### Target electron affinity within films that contain gallium

This entry searches 8 films that contain gallium for an electron affinity of 4.412 eV. A deviation of 0.070 eV is accepted. Each candidate is calculated in turn with PBEsol in SIESTA. The crystal structures had been relaxed beforehand with LDA. Earlier calculations provide the band gap for all candidates. The table gives them.

```
candidate            crystal structure                    film  band gap (eV)
Al2Ga5In3N10(11-20)                  –  8 Å, Al at the surface          1.167
GaInSbAs(11-20)                   P3m1                   8.5 Å          1.079
GaAuTe2(11-20)                    P3m1                   8.8 Å          0.875
GaP(10-10)                    wurtzite                   9.9 Å          1.348
Y2Ga5In3N10(11-20)                   –   8 Å, Y at the surface          1.376
Sc2Ga5In3N10(11-20)                  –  8 Å, Sc at the surface          1.567
AlGa4As5(010)                       Cm                   6.0 Å          0.172
GaInN2(11-20)                        –  8 Å, In at the surface          0.867
```

For films that contain gallium, the band gap and the electron affinity tend to move in opposite directions. A larger band gap usually means a smaller electron affinity. The search uses this pattern. The search starts with Y2Ga5In3N10(11-20). The result is 2.101 eV. The value is too low. The search moves to a smaller band gap. For GaInN2(11-20), with 0.867 eV, the result is 4.404 eV. With this result the search is complete after two runs. This crystal is the answer.